Our target is an effective hole mass of 0.261 mₑ for HfS2 (CdI2 type), with a tolerance of 0.002 mₑ. The quantity to vary is the number of layers. Calculations are done with PBE+D3(BJ) in GPAW. Runs are possible only at the settings 1, 2, 3 and 4 layers.

A first calculation at 4 layers yields 3.391 mₑ.

The first setting lies at the end of the range. Its value is too high. So the search continues on the one side that is left, with 2 layers. This gives 0.260 mₑ. The result agrees with the target 0.261 mₑ within the tolerance. We stop after two runs.